Matching a wanted effective electron mass within crystals that contain lanthanum

The search covers 8 crystals that contain lanthanum. Target: an effective electron mass of 1.1 mₑ, within 0.1 mₑ. Each candidate is calculated in turn, with LDA (VWN) in FLEUR. These calculations start from structures relaxed with PBEsol.

Earlier calculations supply the minimum direct gap for each candidate. The table below gives them.

```
candidate     structure  minimum direct gap (eV)
LaAlGa2O6            R3                      3.2
La4Y2O9            C2/m                      3.9
LaNiSb     half-Heusler                      0.8
LaCuSeO          P4/nmm                      1.4
LaLuO3             P3m1                      4.3
CsLaS2             R-3m                      2.4
LaScO3             P3m1                      3.7
LaTaO4            P-4m2                      2.5
```

Earlier results cover crystals that contain lanthanum. In these, the effective electron mass is mostly larger where the minimum direct gap is larger. The search uses this as a guide.

The opening candidate, CsLaS2, yields 0.6 mₑ. This undershoots. The search turns to LaLuO3, whose minimum direct gap is larger at 4.3 eV. The result is 1.1 mₑ. This crystal fits the requirement. No further candidates are needed.